**Tuning the in-plane stress of MgZn4O5 (P3m1) by biaxial strain in the (0001) plane**

Problem: find the biaxial strain in the (0001) plane at which the in-plane stress of MgZn4O5 (P3m1) reaches -1.19 GPa within 0.20 GPa. The in-plane stress is calculated with MACE-MPA-0 in MACE 0.3.16. The set of permitted settings is restricted to -1, -0.5, +0.5 and +1 %.

Starting at -1 %, the result is -2.20 GPa. It is known that more stretching needs more tensile stress. With the present value too low, the next run uses -0.5 % and gives -1.08 GPa. With this result the target of -1.19 GPa is reached within the tolerance, and the search stops. Linear interpolation between the runs places the exact value of -1.19 GPa at about -0.549 %.